**Dependence of the volume per atom of KLaTi2O6 (Amm2) on the biaxial strain in the (001) plane**

For KLaTi2O6 (Amm2), the biaxial strain in the (001) plane is varied until the calculated volume per atom equals 11.535 Å³ within 0.030 Å³. All runs use vdW-DF-C09 in SIESTA. Calculations are available only at the settings -2, -1, 0, +1 and +2 %.

Starting at 0 %, the calculation produces 11.847 Å³. At this stage the value was too high. It is known that stretching a crystal usually gives it more volume. The search therefore turned to -1 %, and the result was 11.692 Å³. The last two results, joined by a straight line, point to about -2.0 %. Since the nearest available setting is -2 %, the next run is made there. It gives 11.537 Å³. This is close enough to the target of 11.535 Å³, and the search stops.

All of the runs described so far are collected in the following table in the order in which they were made.

```
strain (%)  volume per atom (Å³)
0                         11.847
-1                        11.692
-2                        11.537
```